The aim is to find, among 17 crystals that contain cobalt, one whose mean nearest-neighbour distance is 1.9627 Å within 0.0400 Å. Candidates are done one at a time, with r2SCAN+rVV10 in the unnamed plane-wave code.

For all candidates the mean atomic mass is known in advance.

| candidate | mean atomic mass (u) |
|---|---|
| Hf3CoNiSi3 (Cmc2_1) | 92.2 |
| Co3Mo3Si2GeSn (Pm) | 71.2 |
| CdCoSe2 (P-4m2) | 82.3 |
| Hf3Co2Si3 (Cmcm) | 92.2 |
| Co3Si4Ge (R3) | 45.2 |
| Al3Co (P6_3/mmc) | 35.0 |
| CoSi (P2_13) | 43.5 |
| Ba3Co (Cmmm) | 117.7 |
| CaMgCo4O8 (Amm2) | 30.6 |
| CoPd5C2 (C2) | 76.9 |
| Ga2CoS4 (P-3m1) | 46.7 |
| Y2In8Co (P4/mmm) | 105.0 |
| Zn2CdCo6Si3 (Cmmm) | 56.8 |
| Co3NiSi4 (R3) | 43.5 |
| CoCl2 (C2/m) | 43.3 |
| Al6CoNi3Ru2 (Cmmm) | 49.9 |
| CoMoTeO6 (P2_12_12) | 42.1 |

Earlier results for crystals that contain cobalt show that a higher mean atomic mass mostly goes with a larger mean nearest-neighbour distance. This guides the choice among the candidates. First comes Al3Co, with a mean nearest-neighbour distance of 2.4118 Å. That is too high. The next candidate has a lower mean atomic mass. It is CaMgCo4O8, at 30.6 u, and it gives 1.9247 Å. This crystal is the one sought. No further candidates need checking.